### Si4Ge5Sn2C (Cm): pressure required for a target volume per atom

Aim: find the pressure at which Si4Ge5Sn2C (Cm) has a volume per atom of 22.6 Å³, within 0.1 Å³. Calculations with PBE in SIESTA. The calculations can be done at 0, 2, 4 and 6 GPa and at no other settings.

First run at 6 GPa: 20.9 Å³.

Value too low at this point. Because pressure lowers the volume per atom, the correction points toward 2 GPa. Run at 2 GPa: 22.0 Å³.

Straight-line estimate: -0.2 GPa. Next run at the nearest available setting, 0 GPa. Result 22.6 Å³.

The target was 22.6 Å³, and this result is within tolerance. Done.

Each of the runs above appears in the following table, earliest first.

| pressure (GPa) | volume per atom (Å³) |
|---|---|
| 6 | 20.9 |
| 2 | 22.0 |
| 0 | 22.6 |